Finding a target density among crystals that contain vanadium

Among 12 crystals that contain vanadium, we look for a density of 8.31 g/cm³, within 0.20 g/cm³. Calculations with PET-MAD-S 1.6 in UPET test the candidates one after another.

The mean atomic mass of each candidate is already known:

```
candidate,structure,mean atomic mass (u)
V6CN2,P312,38
HfTi2VSi8,C222,46
LaLuV2O8,I-4m2,45
BaV2Cu3H2O10,C2/m,33
VAu3,P4/mmm,160
V2H,C2/m,34
Nb2V2CN3,Cm,43
Li2VAgO4,P-6m2,30
Nb2VSn,Ama2,89
V3Ag2TeS6,P-62m,57
Ti2VSiC2,P6_3mc,33
TaNbVCN2,Amm2,61
```

The choice is guided by earlier results. In crystals that contain vanadium, a higher mean atomic mass mostly comes with a higher density.

The search begins with Li2VAgO4. It gives 4.02 g/cm³. The value is below the target. Next is Nb2VSn, with a higher mean atomic mass of 89 u. It gives 8.43 g/cm³. Close enough. This is the crystal with a result near 8.31 g/cm³, and no more candidates are needed.